Pressure needed to reach a target lattice parameter b in HfTi2NbN4 (Pmm2)

The task is to find the pressure at which HfTi2NbN4 (Pmm2) has a lattice parameter b of 4.360 Å, to within 0.001 Å. The calculations use PBE in VASP. The runs were limited to 0, 1.5, 3, 4.5 and 6 GPa, and any answer has to be chosen from among these settings.

Run one is made at 1.5 GPa. It gives 4.382 Å. Because pressure usually shortens the lattice parameters, a result that is too high tells us which side to search on. The next run uses 4.5 GPa and gives 4.367 Å.

A linear estimate from the last two results puts the target near 5.9 GPa. We run the closest available setting, 6 GPa, and obtain 4.360 Å. This is within the tolerance, so the search ends here.